# AuCl3 (P2_1/c): solving for the pressure at a wanted band gap

Target: band gap of AuCl3 (P2_1/c) equal to 0.991 eV within 0.006 eV, varying pressure. Method rev-vdW-DF2, code Quantum ESPRESSO 7.5. Only 0, 2, 4 and 8 GPa can be run, and nothing in between.

First run, at 2 GPa: 1.006 eV.
The value is above target. To find the direction, a second run at 0 GPa gives 1.024 eV.
A straight line through the last two runs hits the target at about 3.7 GPa. The nearest available setting is 4 GPa, which gives 0.992 eV.
The target was 0.991 eV, and this result is within the tolerance, which ends the search.